## TiPtGe (half-Heusler): finding the biaxial strain in the (110) plane that gives a chosen in-plane stress

For TiPtGe (half-Heusler), the aim is an in-plane stress of -4.65 GPa within 0.90 GPa. The biaxial strain in the (110) plane is varied, and each setting is calculated with PBEsol in VASP 6.6.1. We were able to run the calculations at -3, -1.5, +1.5 and +3 %, and at no other settings.

We begin at +3 %, which yields 7.31 GPa. Because more stretching needs more tensile stress, a result that is too high tells us which side of the range to try next. We therefore choose -1.5 % and obtain -4.55 GPa. The search is therefore complete after two runs.